At which biaxial strain in the (001) plane does the maximum zone-centre phonon frequency without LO shift of HfNiSn (half-Heusler) reach 216 cm⁻¹, within 1 cm⁻¹? I answer this question with calculations using PBEsol in VASP 6.6.1. Calculations are available only at the following settings: 0, +1.2, +2.4 and +3.6 %.

A first calculation at 0 % yields 230 cm⁻¹.

I began at one end of the range of settings, and the result there was too high. All remaining candidates lie on the opposite side, so the second run uses +1.2 %. It gives 224 cm⁻¹.

Drawing a straight line through the two most recent points, I expect the target at about +2.8 %. The nearest setting I can use is +2.4 %, giving 217 cm⁻¹.

With this result inside the tolerance, no further runs are needed. The search took three runs.